The search described here concerns the pressure at which the volume per atom of AlIn3As3P (Pm) attains 25.679 Å³, allowing a deviation of 0.100 Å³. It relies on calculations with PBE, run in GPAW 26.7.0. For this purpose, computations are limited to the values 0, 1.5, 3, 4.5 and 6 GPa.

A first calculation is carried out at 1.5 GPa and returns 26.309 Å³. It is known that pressure lowers the volume per atom. As the value at this stage is too high, the search proceeds to 3 GPa, which gives 25.724 Å³. This agrees with the target within the tolerance, so no further calculation is required.